To find which of 11 crystals of space group Imm2 that contain arsenic has a maximum zone-centre phonon frequency without LO shift of 352.29 cm⁻¹ within 10.00 cm⁻¹, candidates are calculated one at a time with r2SCAN in VASP. The candidates and their volume per atom, as found in earlier calculations, are as follows.

```
candidate   volume per atom (Å³)
Al5SbAs2P2                 23.07
Al2GaB2As5                 18.94
Ga3Sb2As                   26.75
In3AsPN                    22.70
GaIn2SbAs2                 28.55
Ga3AsPN                    17.66
AlIn2SbAs2                 28.67
Al3AsPN                    17.07
In3SbAsP                   29.65
Al3Sb2As                   27.17
Al3AsP2                    21.24
```

In earlier results for crystals of space group Imm2 that contain arsenic, volume per atom and maximum zone-centre phonon frequency without LO shift have mostly moved in opposite directions, a larger volume per atom going with a lower maximum zone-centre phonon frequency without LO shift. This helps decide which candidate to try.

The search starts with Al2GaB2As5, whose maximum zone-centre phonon frequency without LO shift comes out as 614.91 cm⁻¹. The result is above the target. The next candidate, In3SbAsP, has a larger volume per atom of 29.65 Å³ and gives 288.67 cm⁻¹. Joining the last two results with a straight line points to a volume per atom of roughly 27.56 Å³. Of those left, Al3Sb2As, at 27.17 Å³, is nearest. It gives 345.92 cm⁻¹. This crystal is the one that was looked for, so the search ends after three runs.